Search over pressure for a target lattice parameter a of TaNbAsP (Imm2)

Using Quantum ESPRESSO with PBE, we change the pressure for TaNbAsP (Imm2) until its lattice parameter a lies within 0.003 Å of 3.362 Å. Calculations are limited to the settings 0, 2.5, 5, 7.5 and 10 GPa.

At 0 GPa, the first result is 3.390 Å.

The value so far is too high. Since pressure usually shortens the lattice parameters, the next setting is 5 GPa, which gives 3.363 Å.

The result is close enough to 3.362 Å, and the search ends here.